### On the biaxial strain in the (001) plane required for a chosen minimum direct gap in AlGa2As3 (Imm2)

At which biaxial strain in the (001) plane does the minimum direct gap of AlGa2As3 (Imm2) come to 0.78 eV, within 0.02 eV? This question is addressed by revPBE calculations performed with GPAW. The geometries used here were obtained from earlier relaxations with PBEsol. The settings considered here are limited to -2, -1, 0, +1 and +2 %.

At 0 %, the first run returns 1.07 eV. The value is too high. Since one run alone does not show which way to proceed, a further run is made at −2 %, which yields 1.16 eV. The last step moved in the wrong direction, so the next run is at +1 %, on the other side. It gives 0.93 eV. From a linear estimate through the last two points, the target should lie at roughly +3.0 %. At +2 %, the closest available setting, we obtain 0.78 eV. This value meets the target within the tolerance, and no further calculations are required.